## A target ionisation energy among films with (100) faces

The goal is to find, among 9 films with (100) faces, one with an ionisation energy of 6.0 eV to within 0.1 eV. We compute the ionisation energy candidate by candidate, using LDA in GPAW 26.7.0. The table below lists the band gap of each candidate, known from earlier calculations.

| candidate | crystal structure | film | band gap (eV) |
|---|---|---|---|
| InHO2(100) | Pmn2_1 | 4.9 Å | 1.6 |
| NaAg2SbS4(100) | I-42m | 9.1 Å | 0.9 |
| TiSnO4(100) | I-4m2 | 7.6 Å | 2.8 |
| MgZnF4(100) | Cmmm | 12.9 Å | 4.5 |
| Sc2SeS2(100) | I-4m2 | 3.8 Å | 1.4 |
| SiGe2(100) | Pmn2_1 | 5.9 Å, H-capped | 1.4 |
| Si3Ge(100) | C2/m | 18.9 Å, H-capped | 0.7 |
| BeGaAgS3(100) | P-1 | 9.7 Å | 0.6 |
| SnSiO4(100) | P-42_1m | 6.7 Å | 2.0 |

Here is what guides the choice: among films with (100) faces, a larger band gap mostly goes with a higher ionisation energy, going by earlier results. The search opens with TiSnO4(100), with an ionisation energy of 7.4 eV. The value is too high. A crystal with a smaller band gap is taken next, InHO2(100) (1.6 eV), and gives 6.3 eV. The result exceeds the target, and the search turns to a smaller band gap. The choice is Sc2SeS2(100), at 1.4 eV, which yields 6.1 eV. So the search is over, since this crystal is the one being looked for.